A crystal with an effective electron mass of 0.47 mₑ, within 0.02 mₑ, was searched for among 11 crystals that contain zinc. To this end, the effective electron mass was computed with GPAW 26.7.0, using PBEsol, for one candidate at a time. The band gap of each candidate, as known from earlier calculations, is listed in the following table.

```
candidate           band gap (eV)
Mg3ZnSi4O12 (C2)            4.075
ZnHg2Te3 (C2)               0.316
ZnCd4Se3S2 (Imm2)           0.700
TiZnI6 (R-3)                0.390
NaZnF3 (Pnma)               3.692
KZnAs (P-6m2)               0.310
MgZnCdSe3 (P3m1)            0.988
Mg3ZnS2O2 (Cmmm)            2.158
Li4Zn4AsP3 (P-43m)          0.891
Zn2Cd2Se3S (Fmm2)           0.841
ZnCd2Te2Se (Imm2)           0.568
```

The choice of the next candidate was based on earlier results for crystals that contain zinc, according to which a larger band gap is mostly accompanied by a larger effective electron mass.

The first candidate was ZnCd2Te2Se, for which an effective electron mass of 0.06 mₑ was obtained.

As the value was too low, Mg3ZnS2O2 was taken next because of its larger band gap of 2.158 eV. A value of 0.35 mₑ was obtained.

The result lay below the target. Accordingly, a candidate with a larger band gap was selected, namely NaZnF3 (3.692 eV), which gave 0.48 mₑ.

This crystal matches the target of 0.47 mₑ within the tolerance and was accordingly taken as the result of the search.